The question is which of 9 crystals of four elements has a static permittivity of 8.56, to within 0.90. Candidates are calculated one after the other with PBE in Quantum ESPRESSO 7.5. Previous calculations have determined the band gap of all candidates. The table gives these results.

```
candidate   structure  band gap (eV)
YBi2ClO4       P4/mmm           1.44
ScAlInN3        P-3m1           1.02
Mg2Zn2SeS3       P3m1           1.76
SiGeC4N8        P-43m           4.40
NaMgBO3          C2/c           3.63
LaCuSO         P4/nmm           1.69
Be2AlN2Cl       P-6m2           0.87
Sc3BePS4        P-43m           1.32
NaLiPtH4        I-4m2           2.19
```

For crystals of four elements, the static permittivity has mostly decreased as the band gap increased in earlier results. The choice of the next candidate follows this pattern.

For the first candidate, Sc3BePS4, the static permittivity is 14.81.

The target lies below this value. The next crystal should have a larger band gap, and NaLiPtH4, at 2.19 eV, is chosen. Its result is 15.21.

Contrary to the expected trend, NaLiPtH4 takes the value further from the target. This shows that the band gap is not the only factor. The search continues. Since the result is too high, a candidate with a larger band gap is chosen. NaMgBO3 has a band gap of 3.63 eV and gives 8.70.

This crystal meets the target of 8.56 within the tolerance. Three runs were needed in total.